Searching crystals that contain selenium for a target band gap

We are looking among 12 crystals that contain selenium for one with a band gap of 0.65 eV, give or take 0.10 eV. Candidates are calculated one by one with SCAN in VASP 6.6.1. Structural relaxation was done separately and earlier, with LDA.

Here is the known mean atomic mass for every candidate.

| candidate | structure | mean atomic mass (u) |
|---|---|---|
| CdHgSeS | P3m1 | 106.0 |
| Hg4SeS3 | P3m1 | 122.2 |
| Mg4Se3S | R3m | 45.8 |
| Zn5TeSe4 | R3m | 77.0 |
| CrPdSeO | Cm | 63.3 |
| Mg2Hg2Te2SeS | Pmm2 | 102.0 |
| Pb4Te2SeS | C2/m | 149.4 |
| Zn4SeS3 | P3m1 | 54.6 |
| TlSe | I4/mcm | 141.7 |
| Ba2Ge2Te3Se3 | Cm | 104.0 |
| Hg4Te2SeS | Pm | 146.1 |
| Ba2InSbSe5 | Cmc2_1 | 100.7 |

Earlier work on crystals that contain selenium gives a useful rule of thumb: higher mean atomic mass, mostly smaller band gap. That is what steers the next pick.

1. We start with Hg4Te2SeS. Its band gap is 0.00 eV.
2. Since the value is too low, we try Hg4SeS3, which has a lower mean atomic mass of 122.2 u. Result: 0.00 eV.
3. We fell short, so the next pick has a lower mean atomic mass. That is Ba2InSbSe5, with 100.7 u, giving 1.03 eV.
4. From the last two runs, a linear estimate suggests a mean atomic mass near 108.6 u. CdHgSeS is closest among the rest at 106.0 u, and it comes out at 0.17 eV.
5. Below target, so on to Mg2Hg2Te2SeS, where the mean atomic mass is lower (102.0 u). It gives 0.67 eV.

This crystal fits the requirement, which wraps up the search after five runs.